A crystal with the wanted minimum direct gap among crystals of two elements

Here is the search for a minimum direct gap of 4.7 eV, within 0.2 eV, among 12 crystals of two elements. Each candidate was calculated in turn with RPBE in GPAW. All structures had been relaxed beforehand with PBEsol. Below is the mean atomic mass of each candidate, which was known beforehand.

```
candidate  structure  mean atomic mass (u)
Si3N4         P6_3/m                 20.04
Ta2O5           Cmmm                 63.13
SiO2          P6_222                 20.03
SiGe3         P6_3mc                 61.49
Si15Ge          P3m1                 30.87
TiO2            Pbcn                 26.62
ZnSe          P6_3mc                 72.18
MgBr2         rutile                 61.37
AlAs        wurtzite                 50.95
LiCl        wurtzite                 21.20
SnO2          P3_121                 50.24
GeO2        P4_2/mnm                 34.88
```

The guide here was a trend from earlier results for crystals of two elements, in which a higher mean atomic mass mostly comes with a smaller minimum direct gap.

SiGe3 came first and gave 0.4 eV. The value was below the target. Going to a lower mean atomic mass meant Si3N4, at 20.04 u, which gave 4.6 eV. That puts it within the tolerance, so I stopped the search with this crystal.